For ZrHfCo4Si4 (Cmmm), the pressure giving a lattice parameter a of 5.2610 Å, within 0.0040 Å, was sought. The runs used PBE in VASP. Runs were available for 0, 2.5, 5 and 10 GPa, and only for these.

The run at 0 GPa came first and yielded 5.2823 Å. The value so far was too high. Because pressure usually shortens the lattice parameters, the next run used 5 GPa, which gave 5.2363 Å. Taking a straight line through the previous two runs, the target lay at about 2.3 GPa. 2.5 GPa was the nearest setting available and gave 5.2585 Å. This lay close enough to 5.2610 Å, and the search was ended after three runs.